Target: a density of 6.024 g/cm³ for SiGe2SnO8 (Cmmm), within 0.008 g/cm³. Setting varied: strain along [010] under uniaxial stress. Method: PBEsol in VASP. Only the settings -1.6, -0.8, 0, +0.8 and +1.6 % can be used here, so any value in between has to be judged from these runs.

A first calculation at 0 % returns 6.010 g/cm³. At this point the result is too low. It is known that stretching a crystal usually lowers its density. Following that, the next run uses -1.6 %, and the value there is 6.087 g/cm³. The target lies between the results at -1.6 % and 0 %, so the next run is at -0.8 %, between the two. It gives 6.048 g/cm³. Neither -0.8 % nor 0 % gives a result within the tolerance, although the target of 6.024 g/cm³ falls between them and no setting lies in between. The nearer one is 0 %, with 6.010 g/cm³. Linear interpolation suggests the target would be reached at about -0.29 %.